**Tuning the volume per atom of AlGa2InP4 (Amm2) by biaxial strain in the (100) plane**

At which biaxial strain in the (100) plane does the volume per atom of AlGa2InP4 (Amm2) come to 21.91 Å³, within 0.05 Å³? We answer this with MACE-MPA-0 calculations in MACE 0.3.16. Runs are available at -3, -2, -1 and 0 % and at no other setting.

The first run, at −1 %, gives 22.04 Å³.

It is known that stretching a crystal usually gives it more volume. As the present result is too high, the search continues with −2 % and finds 21.77 Å³. No available setting meets the tolerance. The neighbouring settings −2 % and −1 % bracket the target of 21.91 Å³, yet both miss it. Of the two, −1 % comes closest at 22.04 Å³. Linear interpolation places the target at about −1.5 %.